## Lattice thermal conductivity at 300 K of crystals with the zinc-blende structure: locating a target value

Search among 10 crystals with the zinc-blende structure for a lattice thermal conductivity at 300 K of 80.4 W/(m K), within 20.0 W/(m K). Each candidate is calculated separately with PET-OMAD-S+D3(BJ), using UPET 0.3.1. Known in advance for every candidate: the mean atomic mass.

```
candidate,mean atomic mass (u)
ZnTe,96
GaAs,72
CdTe,120
InSb,118
SiC,20
BeSe,44
BeTe,68
BP,21
AlAs,51
ZnS,49
```

Among crystals with the zinc-blende structure, a higher mean atomic mass has mostly gone with a lower lattice thermal conductivity at 300 K in earlier results. The search uses this as a guide.

InSb is calculated first and gives 13.7 W/(m K). Since the value is below the target, we move to a lower mean atomic mass and take ZnTe, whose mean atomic mass is 96 u. The result is 20.8 W/(m K). Too low. Next is a crystal with a lower mean atomic mass, namely BeTe (68 u), which gives 98.7 W/(m K). This crystal meets the target 80.4 W/(m K) within the tolerance, so it is the one sought. The search ends after three runs.